The question is which share of N replaced by C brings the density of Zr7HfN8 (C2/m) to 7.73 g/cm³, with a tolerance of 0.04 g/cm³. It is answered with r2SCAN calculations in VASP. The available settings are limited to 0, 37.5, 62.5, 75 and 100 %.

The search begins at 75 %, which gives 7.46 g/cm³. Too low so far. To find out which way to go, a second run is made at 62.5 %, with the result 7.55 g/cm³. From a straight line through the two latest points, the target lies at about 37 %. At 37.5 %, the nearest setting, the result is 7.74 g/cm³. This meets the target within the tolerance. The search ends after three runs.